# Finding a crystal with the right volume per atom among crystals that contain selenium

Our question: among 15 crystals that contain selenium, which one has a volume per atom of 22.6 Å³, to within 0.5 Å³? Each candidate is calculated separately with PBEsol in VASP.

For every candidate, the mean atomic mass is already known. The table lists it.

| candidate | structure | mean atomic mass (u) |
|---|---|---|
| PbSe2 | fluorite | 121.71 |
| GaCuSe2 | I-42d | 72.80 |
| Bi4Se3 | R-3m | 153.26 |
| SnSe | P6_3/mmc | 98.84 |
| Be3CdSe4 | P-43m | 56.92 |
| Nb4GaSe8 | F-43m | 82.55 |
| Sr2PbSe3 | Cmmm | 103.23 |
| MgPb2Se3 | P-3m1 | 112.60 |
| CdSe2 | R-3m | 90.12 |
| NaNbSe3 | cubic perovskite | 70.56 |
| InSe | P2/m | 96.90 |
| SnSe | CsCl type | 98.84 |
| Li2ZnSiSe4 | I-4 | 52.90 |
| Mg3SnSe4 | Pm | 63.44 |
| Cd2SeS | P3m1 | 83.96 |

Among crystals that contain selenium, earlier results show that the volume per atom is mostly larger when the mean atomic mass is higher. This guides our choice of candidate. To begin, we take InSe, which gives 25.8 Å³. To bring the value down toward the target, we try GaCuSe2, with a lower mean atomic mass of 72.80 u. The result is 21.5 Å³. A linear estimate from the last two results suggests a mean atomic mass of about 78.97 u. Among the crystals still left, Nb4GaSe8 is nearest, at 82.55 u. Its result is 21.4 Å³. For Nb4GaSe8 the value went the wrong way, which the rule of thumb did not predict. This shows the mean atomic mass is only part of the story, and the search continues. Since the value falls short, we look for a higher mean atomic mass. CdSe2 has 90.12 u, and its result is 22.7 Å³. We are now close enough to the target of 22.6 Å³, and this crystal is the one we wanted.